At which share of S replaced by Se does the density of CdS (zinc blende) equal 5.672 g/cm³, within 0.040 g/cm³? PET-OMAD-S calculations in UPET are used to answer this. Runs are available at 0, 25, 50, 75 and 100 % and at no intermediate or further settings.

Starting at 25 %, the calculated value is 5.076 g/cm³. The result is too low. A second run at 0 % is needed to see the direction of the change and gives 4.848 g/cm³. From the last two runs, a linear estimate gives roughly 90 %. The next run is therefore at 100 %, the nearest possible setting, and gives 5.645 g/cm³. This is within the tolerance, so the search ends after three runs.